The task is to find, among 11 crystals that contain calcium, a crystal with a minimum direct gap of 3.7 eV, within 0.2 eV. The minimum direct gap is computed for one candidate after another, using HSE06@PBE in GPAW 26.7.0. The geometries used here come from an earlier relaxation with PBE.

For all candidates, the mean atomic mass is known in advance. The values are as follows.

```
candidate,mean atomic mass (u)
CaMg2Sb2 (P-3m1),66.4
SrCaZr2O6 (I-42m),40.6
BaSrCaMgSi2O8 (P3m1),33.8
SrCaSn (Pnma),82.1
BaCaYBiO6 (F-43m),57.1
Ca4BiSbO (I4mm),72.4
Sr3CaPtO6 (R-3c),54.0
SrCaSn2O6 (P4/mmm),46.1
Ca3ZrSn2O9 (Cmmm),39.5
Ca2InAgO4 (P4/mmm),45.9
Ba3CaF8 (Pm-3m),50.3
```

Earlier results for crystals that contain calcium show a trend. Those with a higher mean atomic mass mostly have a smaller minimum direct gap. We use this to guide the choice.

Step 1: calculate SrCaSn. The result is 0.7 eV. Too low. Next comes BaCaYBiO6, with a lower mean atomic mass of 57.1 u. It yields 3.7 eV. This lies within the tolerance. The search therefore stops at this crystal.